## Selecting from crystals that contain iron by net spin moment per atom

The net spin moment per atom is to be 2.04 μB, within 0.07 μB, for one of 13 crystals that contain iron. Candidates are calculated singly with HSE06, using the unnamed plane-wave code. The crystal structures had previously been relaxed with r2SCAN.

From earlier calculations, the densities of states near the Fermi level of the candidates are as follows.

```
candidate   structure  DOS within 0.2 eV of the Fermi level (states/eV per atom)
SrYFe2O5       P4/mmm                                                        0.0
FeSn           P6/mmm                                                        0.3
SrLaFe2O5      P4/mmm                                                        0.1
SrLuFe2O5      P4/mmm                                                        0.0
Ba2FePbO6       Fm-3m                                                        0.1
GaFe3      Cu3Au type                                                        0.4
FeCo3Ge          Cmcm                                                        0.1
Al3Fe4         I4/mmm                                                        0.3
AlFe6SnC2       Fm-3m                                                        0.3
Fe3Pt      Cu3Au type                                                        0.7
Ba2FeBiO6       Fm-3m                                                        0.1
FeNiPt2        P4/mmm                                                        0.3
FeCo4Ni4       I4/mmm                                                        0.2
```

We are guided by earlier results for crystals that contain iron: where the density of states near the Fermi level is higher, the net spin moment per atom is mostly larger as well.

1. The first candidate is FeCo3Ge. Its net spin moment per atom comes out at 1.60 μB.
2. Below target, so the next candidate has a higher density of states near the Fermi level. This is FeCo4Ni4, at 0.2 states/eV per atom, giving 1.58 μB.
3. The result for FeCo4Ni4 moved away from the target, against the rule of thumb, so the density of states near the Fermi level is not all that counts. The search continues. Since the value falls short of the target, we choose a higher density of states near the Fermi level: GaFe3 (0.4 states/eV per atom), which gives 2.03 μB.

This crystal therefore meets the requirement, which ends the search.